A search over the share of Zn replaced by Cd for a target lattice parameter c of ZnCo2Si (P4/mmm)

For ZnCo2Si (P4/mmm), the lattice parameter c depends on the share of Zn replaced by Cd. The aim is a lattice parameter c of 6.371 Å, within 0.030 Å. We calculate it with PBEsol in SIESTA 5.4.2. Only the settings 0, 33.3, 66.7 and 100 % can be computed. Values between them are not available.

The first run, at 33.3 %, gives 6.215 Å. The value is too low, but one run gives no direction. A further run at 66.7 % is needed. It yields 6.392 Å. This is within the tolerance. No further run is needed.